## Following the density of Sr2AsF (P4/mmm) as the biaxial strain in the (001) plane changes, up to the target value

For Sr2AsF (P4/mmm), where does the density hit 4.611 g/cm³, to within 0.010 g/cm³, as we vary the biaxial strain in the (001) plane? We find out with LDA in SIESTA. Keep in mind, though, that runs are possible at -3, -2, -1 and 0 % and nowhere in between.

Our opening run at 0 % yields 4.526 g/cm³.

The value so far is too low, and since stretching a crystal usually lowers its density, the next setting to try is −2 %, which gives 4.687 g/cm³.

From the last two runs, a straight line suggests about −1.1 %. So −1 % is next, being the nearest we have, and it comes out at 4.605 g/cm³.

This lands close enough to 4.611 g/cm³, so we are done after three runs.